# Finding the strain along [010] under uniaxial stress at which GeS (Pnma) reaches a given minimum direct gap

Problem: find the strain along [010] under uniaxial stress for which the minimum direct gap of GeS (Pnma) equals 1.847 eV within a tolerance of 0.005 eV. Calculations use HSE06@PBE in GPAW. These calculations start from structures relaxed with rev-vdW-DF2. Consider only -2, -1, 0, +1 and +2 %, since runs at any other setting are not possible here.

At 0 %, the calculation yields 1.773 eV.

This is too low. One run does not show which direction raises the value, so a second run is made at +2 %. It gives 1.857 eV.

We next take +1 %, between 0 % and +2 %, whose results enclose the target. It gives 1.834 eV.

The search ends without a setting that meets the target 1.847 eV. The results for the neighbouring settings +1 % and +2 % bracket it, yet both lie outside the tolerance. Setting +2 % comes closest, with 1.857 eV. By linear interpolation, the target would be reached at about +1.6 %.